For Co2Ni2GePb (P3m1), we look for the pressure that brings the volume per atom to 12.59 Å³, allowing a tolerance of 0.04 Å³. Each run is a PBEsol calculation in CP2K. Only the following settings can be computed: 0, 2.5, 5 and 10 GPa.

A first run at 0 GPa gives a value of 13.45 Å³. We know that pressure lowers the volume per atom. With the current value too high, this points to 5 GPa as the next setting, and the run there gives 12.94 Å³. By a linear estimate through the last two runs, the target lies near 8.4 GPa. The run at 10 GPa, the nearest available setting, gives 12.57 Å³. This is within the tolerance, so the search ends here.